Calculations with PBEsol in VASP 6.6.1 are used to find the biaxial strain in the (11-20) plane that gives InFe2Rh3 (P-3m1) a volume per atom of 14.265 Å³, with a tolerance of 0.010 Å³. Runs are available at -1, -0.5, 0, +0.5 and +1 % and at no intermediate or further settings.

The run at 0 % is the first and gives 14.118 Å³. So far the result is too low. From physics, stretching a crystal usually gives it more volume. Accordingly, +0.5 % was run next, and it gave 14.192 Å³.

A linear estimate based on the last two runs gives +0.99 %. This is rounded to the nearest available setting, +1 %, which gives 14.265 Å³. This meets the target within the tolerance. The search stops here, with three runs made in total.